## Tuning the volume per atom of Ba2YTaF12 (C222) by strain along [010] under uniaxial stress

The question is at which strain along [010] under uniaxial stress the volume per atom of Ba2YTaF12 (C222) reaches 16.027 Å³, within 0.006 Å³. I answer it with PET-OMat-S calculations in UPET. The protocol allows runs at -2, -1, 0, +1 and +2 % and at no other settings.

I start at 0 %. The result is 16.058 Å³. The last run left the value too high. Given that stretching a crystal usually gives it more volume, the next setting should be -2 %. With it I get 15.983 Å³. From a straight line through the last two results, I expect the target near -0.8 %. At -1 %, the nearest setting I can use, the result is 16.026 Å³. This is within the tolerance, so I stop here.